**Finding the pressure that gives BaMgSe2 (R-3m) its desired density**

The aim here is to find the pressure at which BaMgSe2 (R-3m) attains a density of 5.2 g/cm³, to within 0.1 g/cm³. The answer comes from calculations with PBE, run in VASP. Within this study, a crystal can be computed at 0, 2, 4 and 6 GPa only.

The first run, at 0 GPa, gives 4.7 g/cm³.

It is well established that pressure raises the density. As the current result was too low, the setting 4 GPa was the sensible next choice, and it returned 5.0 g/cm³.

The two latest results, joined by a straight line, suggest about 6.7 GPa. At 6 GPa, the closest available value, the calculation gives 5.2 g/cm³.

The result falls within the tolerance, which concludes the search.

For reference, all of the runs discussed so far are collected in the following table, in the sequence in which they were made.

| pressure (GPa) | density (g/cm³) |
|---|---|
| 0 | 4.7 |
| 4 | 5.0 |
| 6 | 5.2 |